**Steering the mean nearest-neighbour distance of Al2SbP (P4/mmm) with the pressure**

Which pressure puts the mean nearest-neighbour distance of Al2SbP (P4/mmm) at 2.6300 Å, allowing 0.0030 Å either way? Runs with PET-OMAD-S in UPET provide the answer. The calculations could be run only at 0, 1.5, 3 and 6 GPa.

We start at 1.5 GPa. The result is 2.6754 Å. A known effect guides the next step: pressure usually brings the atoms closer together. The value so far is too high. So the search moves to 6 GPa. That run gives 2.6308 Å. The value falls within the tolerance. With two runs, the search is complete.